For Ga2InBN4 (P3m1), we search for the pressure that gives a band gap of 1.016 eV within 0.006 eV, using rev-vdW-DF2 in VASP 6.6.1. All structures use geometries that r2SCAN relaxed beforehand. A run is possible at 0, 4, 8 and 12 GPa, and at no setting in between or beyond.

We start at 0 GPa and obtain 0.961 eV.
A value that is too low at the outermost setting leaves only one direction open. The search therefore tries 4 GPa next and obtains 1.012 eV.
That matches the target of 1.016 eV within the tolerance, and the search ends after two runs.